## On the share of Lu replaced by Al required for a given density of LuYO3 (P3m1)

This problem asks for the share of Lu replaced by Al that brings the density of LuYO3 (P3m1) to 4.725 g/cm³, within 0.200 g/cm³. Each run is a PBEsol calculation in VASP. The settings for which runs can be made are limited to 0, 33.3, 66.7 and 100 %. Values between or beyond these cannot be calculated.

The first run, at 66.7 %, gives 5.703 g/cm³.

As the value exceeds the target and one point gives no direction, a second calculation is carried out at 33.3 %. It yields 6.846 g/cm³.

A straight line through the last two runs reaches the target at about 95 %. The nearest available setting is 100 %, which gives 4.607 g/cm³.

This result is acceptable within the tolerance, which ends the search.